### Finding the share of P replaced by N that gives GaP (zinc blende) a chosen mean nearest-neighbour distance

At which share of P replaced by N does the mean nearest-neighbour distance of GaP (zinc blende) reach 1.9377 Å, to within 0.0200 Å? Calculations with PBEsol in Quantum ESPRESSO 7.5 answer this. Runs are possible only at 0, 25, 50, 75 and 100 %.

Starting at 0 %, the value comes out at 2.3551 Å. The first run used the setting at one end of the range, and its value was too high. Only settings on one side remain, so 50 % is next. It gives 2.0996 Å. On a linear estimate the target lies at about 82 %. The nearest setting that can be used is 75 %. It gives 2.0322 Å. Closer, but not there yet. Going on to 100 % gives 1.9482 Å. This is close enough, and the search ends.